Question: which of these 12 lead-doped crystals reaches a change in volume per atom of 4.047 %, within 0.100 %? We answer it with PET-OMAD-S in UPET 0.3.1, one candidate per run.

The table below shows the distance to the site's neighbours for each candidate. These values come from earlier calculations.

| candidate | crystal structure | defect | mean distance to neighbours (Å) |
|---|---|---|---|
| Al4BSbAs4 | Cm | Pb-doped, cell of 30 atoms | 2.757 |
| AlGaBiAs | R3m | Pb-doped, cell of 28 atoms | 2.873 |
| Hf2Ta2NbC5 | R3m | Pb-doped, cell of 30 atoms | 2.357 |
| AlInSbP | P3m1 | Pb-doped, cell of 36 atoms | 2.794 |
| Ga2CdO4 | spinel | Pb-doped, cell of 28 atoms | 2.260 |
| MgCu4Sn | F-43m | Pb-doped, cell of 24 atoms | 2.952 |
| SrCaCu2Sb2 | P-3m1 | Pb-doped, cell of 24 atoms | 2.901 |
| Hf2SiAs3 | P-4m2 | Pb-doped, cell of 24 atoms | 2.785 |
| Ta3Sb | Pm-3n | Pb-doped, cell of 32 atoms | 2.961 |
| Sc2GeTe4 | I-4m2 | Pb-doped, cell of 35 atoms | 3.113 |
| BaCuSi2P3 | P2_1/m | Pb-doped, cell of 28 atoms | 2.648 |
| Sb4Te3S3 | P1 | Pb-doped, cell of 30 atoms | 3.052 |

Among lead-doped crystals, the change in volume per atom is mostly smaller where the distance to the site's neighbours is larger. This is known from earlier results. We choose candidates with it in mind.

1. For Pb-doped MgCu4Sn, the first candidate, the change in volume per atom is 0.998 %.
2. Too low. We move to a smaller distance to the site's neighbours and choose Pb-doped Hf2Ta2NbC5, whose distance to the site's neighbours is 2.357 Å. The result is 2.549 %.
3. This falls short. We try Pb-doped Ga2CdO4, with a smaller distance to the site's neighbours of 2.260 Å. It gives 4.113 %.

The search ends here, after three runs. This is the crystal we looked for.